**Determining the biaxial strain in the (001) plane that yields a target strain normal to the plane in Si3Ge2 (C2/m)**

At which biaxial strain in the (001) plane does the strain normal to the plane of Si3Ge2 (C2/m) come to 1.908 %, within a tolerance of 0.200 %? Calculations with PET-OMAD-S, carried out in UPET, are used to answer this. Runs were possible at -2.4, -1.2, +1.2 and +2.4 % only, and the discussion below is confined to these settings.

The first calculation, at +2.4 %, gives -2.070 %. At +1.2 %, the calculation gives -1.026 %. This setting was selected because the preceding value was too low and because a crystal that is stretched in a plane usually gets thinner across it. From the last two runs, a linear estimate gives about -2.2 %. Of the available settings, -2.4 % lies closest, and it yields 2.036 %. This is sufficiently close to the target value of 1.908 %, and the search ends here.